Progress on adjusting strain along [001] under uniaxial stress to bring the mean nearest-neighbour distance of Al4CuRu (P2_1/m) to a target value

We want to find the strain along [001] under uniaxial stress at which the mean nearest-neighbour distance of Al4CuRu (P2_1/m) comes to 2.5058 Å, to within 0.0030 Å, using PET-MAD-S 1.6 calculations in UPET 0.3.1. We can run the calculation at -3, -1.5, 0, +1.5 and +3 %, but not at settings between these values.

The search begins at 0 %, with a result of 2.4800 Å. Our current value was too low. Physics helps here: stretching a crystal usually moves its atoms apart. That fixes the side of the next setting, +1.5 %, and the run there gave 2.4950 Å. From a linear estimate through the last two points, the target lies near +2.6 %. We ran the closest available setting, +3 %, and obtained 2.5049 Å. This lies close enough to the target value of 2.5058 Å, so no further runs are needed.

Here is the full list of runs described in this section, in the order in which they were carried out.

```json
[
  {"strain (%)": 0, "mean nearest-neighbour distance (Å)": 2.4800},
  {"strain (%)": 1.5, "mean nearest-neighbour distance (Å)": 2.4950},
  {"strain (%)": 3, "mean nearest-neighbour distance (Å)": 2.5049}
]
```